The search covers 15 films with (100) faces, and ends when a candidate with a surface energy of 0.740 J/m², within 0.060 J/m², is found. Each PET-OMAD-S+D3(BJ) calculation is done in UPET. For reference, the table below lists the mean nearest-neighbour distance of every candidate from previous calculations.

```
candidate,crystal structure,film,mean nearest-neighbour distance (Å)
ScGaN2(100),Pmn2_1,6.7 Å,1.918
SnSiO4(100),Pmn2_1,5.9 Å,1.764
Sr2HfTiO6(100),I4/m,11.2 Å,2.031
Mg3Zn2HgO6(100),C2,9.8 Å,1.942
Sr2MgWO6(100),I4/m,11.1 Å,1.997
ScNbO4(100),Pmn2_1,10.2 Å,1.904
Zn3Hg2Te5(100),I-4m2,6.6 Å,2.638
AlIn2SbAs2(100),Imm2,4.4 Å,2.543
AlGaO3(100),C2/m,11.7 Å,1.838
GaAlSb2(100),P-4m2,15.2 Å,2.620
Al4GaSb5(100),Imm2,6.5 Å,2.637
AlB2N3(100),Imm2,8.2 Å,1.575
Al3In2As5(100),Imm2,4.1 Å,2.452
Sc5InN6(100),C2/m,20.5 Å,2.195
Ga2InN3(100),Cmc2_1,5.0 Å,1.902
```

The choice is guided by earlier results for films with (100) faces: in these, the surface energy is mostly lower where the mean nearest-neighbour distance is larger.

1. The first candidate is Sr2MgWO6(100), with a surface energy of 1.789 J/m².
2. The result exceeds the target, so a crystal with a larger mean nearest-neighbour distance is needed. Zn3Hg2Te5(100), with 2.638 Å, gives 0.503 J/m².
3. A linear estimate from the last two results points to a mean nearest-neighbour distance of roughly 2.520 Å. The closest remaining candidate is AlIn2SbAs2(100), at 2.543 Å, which gives 0.700 J/m².

This crystal is therefore the one that was looked for, and no further candidates need checking.